I wanted to find which of 13 crystals of space group Fddd has a mean nearest-neighbour distance of 2.698 Å, within 0.010 Å, calculating the mean nearest-neighbour distance for one candidate at a time with PBEsol in GPAW. Below, each candidate is shown with its mean atomic mass, known in advance.

| candidate | mean atomic mass (u) |
|---|---|
| ZrGe2 | 79 |
| TaGe2 | 109 |
| K2VAgS4 | 46 |
| K2VAgSe4 | 69 |
| TiGe2 | 64 |
| TiSi2 | 35 |
| Na2SO4 | 20 |
| Al2Co | 38 |
| HfGe2 | 108 |
| Rb2Pd3Se4 | 90 |
| Mg2Nb | 47 |
| NbCd2 | 106 |
| K2VAgTe4 | 93 |

For crystals of space group Fddd, earlier results show that a higher mean atomic mass mostly goes with a larger mean nearest-neighbour distance, and I choose the next candidate on that basis.

I started with Al2Co and obtained 2.414 Å.

The result is below the target. Next came K2VAgSe4, with a higher mean atomic mass of 69 u, which gave 2.592 Å.

The two latest results, joined by a straight line, point to a mean atomic mass of roughly 87 u. I chose Rb2Pd3Se4, whose mean atomic mass of 90 u is closest, and got 2.708 Å.

This is the crystal the search was meant to find, and no further candidates need checking.